Target: a density of 8.438 g/cm³ for InNi2Ag (P-6m2), within 0.030 g/cm³. Variable: share of Ag replaced by Cu. Method: PBEsol in VASP 6.6.1. The calculations can be done at 0, 33.3, 66.7 and 100 % and at no other setting.

The first run is at 0 %. It gives 8.925 g/cm³. The first run used a setting at one end of the range. Its result was too high. Only settings on one side remain. The next run uses 66.7 % and gives 8.440 g/cm³. The target was 8.438 g/cm³. This result is within the tolerance, so the search ends.